The question here is which of 14 crystals that contain nitrogen has a density of 5.918 g/cm³, within 0.400 g/cm³, with the density calculated for one candidate at a time at the PW91 level in VASP 6.6.1.

The following table records the mean atomic mass, already known for every candidate.

```
candidate,mean atomic mass (u)
ZnGeN2 (R3m),41.5
GeSn5N8 (F-43m),55.6
Ta2WN3 (P-6),98.0
AlBN2 (P-4m2),16.5
ZrMoN2 (R-3m),53.8
Al2InAsN4 (P-42m),37.5
Ge3N4 (P6_3/m),39.1
ZnGeN2 (Pmn2_1),41.5
NbN (wurtzite),53.5
Sn3N4 (I-43d),58.9
ZrN (rock salt),52.6
Zr2TaNbN4 (P-6m2),64.0
AlN (zinc blende),20.5
TaN (rock salt),97.5
```

Among crystals that contain nitrogen, earlier results indicate that a higher mean atomic mass mostly goes together with a higher density, which served as a guide in selecting the next candidate.

TaN is taken as the first candidate and yields 14.930 g/cm³. As the result exceeds the target, the search turns to a crystal with a lower mean atomic mass, namely Al2InAsN4 (37.5 u), and obtains 4.761 g/cm³. As the result falls short of the target, the search turns to a crystal with a higher mean atomic mass, namely ZnGeN2 (R3m) (41.5 u), and obtains 5.705 g/cm³. This value matches the target of 5.918 g/cm³ within the tolerance, so this crystal is the one sought.